Which of 12 crystals that contain titanium has a density of states near the Fermi level of 0.84 states/eV per atom, within a tolerance of 0.02 states/eV per atom? To answer this, the density of states near the Fermi level is computed for each candidate in turn with PBEsol+SOC in FLEUR MaX-R8.1. Prior to these calculations, the structures were relaxed with PBEsol. The following table lists the candidates together with their mean atomic mass, which is already known.

| candidate | mean atomic mass (u) |
|---|---|
| Ti2RuMo (P4/mmm) | 73.19 |
| TiVGe2 (P4/mmm) | 61.02 |
| TiMo2 (I4/mmm) | 79.92 |
| TiTaAl2 (P4/mmm) | 70.70 |
| TiVB2 (P4/mmm) | 30.11 |
| Ti3Hg (Pm-3n) | 86.05 |
| TiRu (CsCl type) | 74.47 |
| TiB2 (P6/mmm) | 23.16 |
| TiN (rock salt) | 30.94 |
| TiVC2 (P4/mmm) | 30.71 |
| Ti3Sb (Pm-3n) | 66.34 |
| TiVSi2 (P4/mmm) | 38.74 |

For crystals that contain titanium, the mean atomic mass and the density of states near the Fermi level have been found to rise together in most cases, which informs the selection of the next candidate. The initial candidate, TiTaAl2, gives a value of 0.66 states/eV per atom. The value lies below the target. The next candidate is therefore TiMo2, with a higher mean atomic mass of 79.92 u, and its calculation yields 0.77 states/eV per atom. The last two results, taken along a straight line, suggest a mean atomic mass near 85.79 u. Among those not yet calculated, Ti3Hg comes closest at 86.05 u. Its result is 0.83 states/eV per atom. The result matches the target of 0.84 states/eV per atom, so this crystal is the one sought, found after three runs.